**Finding a target density among crystals that contain iridium**

You wanted to know which of the 11 crystals that contain iridium has a density of 14.56 g/cm³, within 0.40 g/cm³. Since the density has to be calculated for one candidate at a time, I ran them one after another with PBEsol in the unnamed plane-wave code. The mean atomic mass was known beforehand for all candidates, and I have listed it in the table below.

```
candidate           mean atomic mass (u)
NbVIr2O8 (Pmmm)                    54.69
PdIr3Si4 (Pm)                      99.43
RhIrW6 (Pm-3)                     174.77
Mn3AlIr4 (Im-3m)                  120.08
ZrMnIrSi (F-43m)                   91.62
Zr4CoIr7 (C2/m)                   147.45
Zr2Hf4TiIrSi8 (Pm)                 85.07
Ga2CuIr (P4/mmm)                   98.80
PtIr (R-3m)                       193.65
Ni3Ir5Ge4 (Pmm2)                  118.97
La3AgIr8 (R3m)                    171.86
```

Since earlier results for crystals that contain iridium show that a higher mean atomic mass mostly comes with a higher density, I let this guide the choice. The search began with PdIr3Si4, at 11.61 g/cm³. That is too low, so next I took a crystal with a higher mean atomic mass: Mn3AlIr4, whose mean atomic mass is 120.08 u. It gave 14.82 g/cm³. This is therefore the crystal the search was meant to find, reached after two runs.